Finding a target density of states near the Fermi level within sheets that contain selenium

Here I try to find, out of 10 sheets that contain selenium, one whose density of states near the Fermi level is 0.58 states/eV per atom within 0.04 states/eV per atom. Each candidate is calculated separately with PBE+D3(BJ) in GPAW 26.7.0. For each candidate, the mean nearest-neighbour distance is available from earlier calculations:

```
candidate                            form  mean nearest-neighbour distance (Å)
TaSe2                            5 layers                                 2.60
GePbSe2S2                    single layer                                 2.52
HgSnSe3                          3 layers                                 2.72
ZrMoTe2Se2                   single layer                                 2.66
NiSe                             2 layers                                 2.35
GaCuSb2Se5                   single layer                                 2.69
HfTeSe               parallel, Te over Se                                 2.74
NbSeO                        single layer                                 2.26
GeSe2       parallel, Se over a deeper Se                                 2.57
PtTeSe                       single layer                                 2.59
```

Among sheets that contain selenium, those with a larger mean nearest-neighbour distance have mostly shown a lower density of states near the Fermi level in earlier results. I relied on this when selecting candidates.

I start with NiSe, whose density of states near the Fermi level comes out at 1.22 states/eV per atom.

To bring the value down, I pick TaSe2, with a larger mean nearest-neighbour distance (2.60 Å), and get 0.58 states/eV per atom.

With this result, the search is complete. This is the crystal I was after.